The goal is the strain along [0001] under uniaxial stress at which NiO2 (CdI2 type) has a band gap of 2.367 eV, to within 0.010 eV. Each run uses DD-r2SCANH in VASP 6.6.1. Before these calculations, each structure was relaxed with HSE06+D3. Only -3, -1.5, 0, +1.5 and +3 % are open to calculation.

At 0 %, the result is 2.389 eV.

That is too high. One run does not show which way to go, so we try -3 %. This gives 2.270 eV.

The runs at -3 % and 0 % lie on either side of the target. A run at -1.5 %, between them, gives 2.331 eV.

No setting meets the target of 2.367 eV. The neighbouring settings -1.5 % and 0 % bracket it, but neither result is within the tolerance. The closer one is 0 %, with 2.389 eV. A straight line between the two results reaches 2.367 eV at about -0.6 %.